Which of 10 crystals that contain cobalt has a density of states near the Fermi level of 0.33 states/eV per atom, within 0.05 states/eV per atom? The density of states near the Fermi level is calculated with revPBE in GPAW, one candidate at a time. For every candidate, the mean atomic mass is known in advance. The values are as follows.

```
candidate          mean atomic mass (u)
AlCo (CsCl type)                     43
Co2PtSi6 (I4/mmm)                    53
CoNi2Sn (F-43m)                      74
CoAuSe2 (R3m)                       103
CoPt2Si6 (I4/mmm)                    69
CdFeCo2 (Heusler)                    72
CoSi (rock salt)                     44
CoSi2 (fluorite)                     38
HfCo2Si2 (I4/mmm)                    71
TiNbCo4 (F-43m)                      63
```

For crystals that contain cobalt, earlier results indicate that the mean atomic mass and the density of states near the Fermi level tend to rise together: a higher mean atomic mass mostly means a higher density of states near the Fermi level. The choice of candidates follows this.

Starting with AlCo, the calculation gives 0.44 states/eV per atom. This is too high, so a crystal with a lower mean atomic mass is next: CoSi2, whose mean atomic mass is 38 u. It gives 0.36 states/eV per atom. The target of 0.33 states/eV per atom is met by CoSi2, with 0.36 states/eV per atom, after two runs.